We determine the thickness of a film with (10-10) faces at which the band gap of ZnO (wurtzite) reaches 2.60 eV, within 0.03 eV, using HSE06@PBE calculations in GPAW. Prior to these calculations, the structures were relaxed with PBEsol. Calculations are available only at 5.6, 8.4, 11.2 and 14 Å.

We begin at 14 Å, which gives 2.51 eV. Because the first run, at the end of the range, produced a value below the target, the search continued on the only side left. The run at 8.4 Å gave 2.71 eV. With the target bracketed by 8.4 Å and 14 Å, the next calculation is at 11.2 Å, yielding 2.59 eV. This result lies within the tolerance, which ends the search after three runs.